Finding the share of Al replaced by Ga that gives AlP (zinc blende) a chosen density

The question is at which share of Al replaced by Ga the density of AlP (zinc blende) reaches 2.3 g/cm³, within 0.1 g/cm³. Calculations with PBE in GPAW are used to answer it. Runs can be carried out at 0, 25, 50, 75 and 100 %, and at no other setting.

At 50 %, the first calculation gives 3.1 g/cm³. Since the value is too high and one run gives no trend, a further run follows at 100 %. It gives 3.9 g/cm³. The last change took the value further from the target. The setting is moved to the other side, to 25 %. The result is 2.7 g/cm³. Since the last step fell short, the setting is pushed further to 0 %. The result is 2.3 g/cm³. This result is within the tolerance. No further run is needed.